We have 8 crystals of four elements. We want one with a formation energy of -1.24 eV/atom, give or take 0.04 eV/atom. Each candidate is calculated separately with PBE in CP2K. For each candidate, the volume per atom has been calculated before. These values are collected below.

```
candidate	volume per atom (Å³)
Hf2Nb3CN4 (Immm)	11.35
CsInTeSe (Pmm2)	45.19
ZnGeAsP (I2_12_12_1)	22.19
TaV2MoP4 (P-6m2)	14.38
AlGaAsN (I-4m2)	16.66
LaLuAl2O6 (I-42m)	10.68
Al2In2Sb3As (Cmm2)	31.62
ZrTi2MoSi4 (Pmm2)	15.83
```

Earlier work on crystals of four elements gives us a hint. If the volume per atom is larger, the formation energy is mostly higher as well. We follow this hint when choosing.

1. Let us begin with AlGaAsN. Its formation energy is -0.32 eV/atom.
2. The result is above what we want. We turn to LaLuAl2O6, which has a smaller volume per atom of 10.68 Å³. Its calculation gives -3.20 eV/atom.
3. A straight line through the last two results puts the target at a volume per atom of about 14.75 Å³. Of the remaining candidates, TaV2MoP4 comes nearest (14.38 Å³), and it gives -0.83 eV/atom.
4. The value lies above the target. The next candidate should have a smaller volume per atom. Hf2Nb3CN4 has 11.35 Å³, and it gives -1.26 eV/atom.

This crystal fits. The search is over.